**Determination of the share of Si replaced by In that gave SiS2 (P2_1/c) the wanted distance to the site's neighbours**

Calculations with rVV10 in the unnamed plane-wave code were run to find the share of Si replaced by In that brought the distance to the site's neighbours of SiS2 (P2_1/c) to 2.499 Å within 0.004 Å. Runs were possible only at 0, 6.25, 12.5 and 25 %.

A first calculation at 25 % returned 2.521 Å. The search started from an end setting, where the value was found to be too high. This left settings on one side only. 6.25 % followed and yielded 2.496 Å. That value lay within the tolerance, and the search was closed.